Using PBEsol in VASP, we look for the pressure that brings the lattice parameter c of Al8C3N4 (R-3m) to 54.505 Å, within 0.050 Å. The set of possible runs is fixed: 0, 2.5, 5 and 10 GPa.

A first calculation at 0 GPa yields 55.456 Å. So far the result is too high, and we know that pressure usually shortens the lattice parameters. That points to 2.5 GPa as the next setting. It gives 55.201 Å.

The linear estimate based on the last two results is about 9.3 GPa, so the next run is at 10 GPa, the nearest available setting. It gives 54.506 Å. The run at 10 GPa gives 54.506 Å, which meets the target, so the search ends here after three runs.